Which of 10 crystals that contain gallium has a band gap of 1.036 eV, within 0.100 eV? To answer this, the band gap is computed with G0W0@PBE, using VASP 6.6.1, for one candidate at a time. The crystal structures were relaxed beforehand with a different method, PBE.

For all candidates, the mean atomic mass is available in advance, as shown below.

```
candidate          mean atomic mass (u)
Na2AlGaO4 (P-3m1)                 25.84
AlGa2SbAs2 (Cm)                   73.01
ScGaIn2O6 (P-6m2)                 44.03
GaAlSb2 (P3m1)                    85.06
Ga5As4P (I-4)                     67.93
Ga3AlAs4 (P-43m)                  66.98
Ga2PN (P-4m2)                     46.11
Al2GaInO6 (Cm)                    33.45
Li3Al2GaO6 (C2/m)                 20.04
GaN (NiAs type)                   41.87
```

Earlier results for crystals that contain gallium indicate that the mean atomic mass and the band gap mostly move in opposite directions. Candidates with a higher mean atomic mass are therefore expected to have a smaller band gap.

The search begins with GaAlSb2, and the calculation gives 0.844 eV.

Because the last result is too low, the search moves to a crystal with a lower mean atomic mass, namely AlGa2SbAs2 (73.01 u). The result is 1.073 eV.

This crystal meets the target of 1.036 eV within the tolerance, and the search ends after two runs.